## Locating a desired substitution energy among bismuth-doped crystals

To find a crystal among 10 bismuth-doped crystals with a substitution energy of 4.7 eV to within 0.2 eV, sequential MACE-MPA-0 calculations were carried out in MACE 0.3.16.

For each candidate, the change in volume per atom had been obtained in earlier calculations. These values are shown below.

| candidate | crystal structure | defect | change in volume (%) |
|---|---|---|---|
| CdHgTeS | P2 | Bi-doped, cell of 24 atoms | 0.547 |
| CdZnS2 | P-4m2 | Bi-doped, −1.5% biaxial strain in the (001) plane, cell of 32 atoms | 1.331 |
| ZrHf2CN2 | P3m1 | Bi-doped, cell of 24 atoms | 3.165 |
| SiSn | R3m | Bi-doped, cell of 32 atoms | 0.559 |
| Re2PbO6 | R-3m | Bi-doped, cell of 27 atoms | 2.882 |
| Mg3Zn5O8 | Imm2 | Bi-doped, cell of 32 atoms | 3.702 |
| Si7Ge | Amm2 | Bi-doped, cell of 32 atoms | 1.774 |
| CdSnP2 | R3m | Bi-doped, cell of 28 atoms | 1.463 |
| Ti3NbCN3 | R3m | Bi-doped, cell of 32 atoms | 4.824 |
| Mg2Pt3O8 | R-3m | Bi-doped, cell of 26 atoms | 4.943 |

Among bismuth-doped crystals, a larger change in volume per atom had mostly gone with a higher substitution energy in earlier results, and this was used to select the next candidate.

We began with Bi-doped Si7Ge, which gave 1.3 eV. Since the value fell short of the target, the next candidate was chosen with a larger change in volume per atom. The calculation for Bi-doped Mg3Zn5O8 (3.702 %) yielded 4.8 eV. This crystal was therefore identified as the one sought, and the search ended after two runs.